It is asked at which biaxial strain in the (0001) plane the mean nearest-neighbour distance of NiPdO2 (R-3m) reaches 1.9441 Å, within 0.0005 Å. The question is answered by calculations with r2SCAN+SOC in the unnamed plane-wave code. The settings open to calculation are restricted to -1, -0.5, 0, +0.5 and +1 %.

A first calculation is made at 0 %, giving 1.9414 Å. The value obtained so far is too low. Since stretching a crystal usually moves its atoms apart, the next run is made at +0.5 %, which gives 1.9439 Å. This is within the tolerance, and the search ends.